The strain along [0001] under uniaxial stress at which Al2O3 (R3m) reaches a target maximum zone-centre phonon frequency without LO shift

We determine the strain along [0001] under uniaxial stress at which Al2O3 (R3m) has a maximum zone-centre phonon frequency without LO shift of 849 cm⁻¹. The tolerance is 2 cm⁻¹. Calculations use PBEsol as implemented in Quantum ESPRESSO. Calculations are available only at -2.4, -1.2, 0, +1.2 and +2.4 %.

The initial setting is 0 %. It yields 857 cm⁻¹. The first value is too high. To learn which way to move, we run at +2.4 %. This gives 871 cm⁻¹. A linear estimate places the target near -1.4 %. The closest available setting is -1.2 %. The run gives 848 cm⁻¹. It matches 849 cm⁻¹ within the tolerance. The search ends after three runs.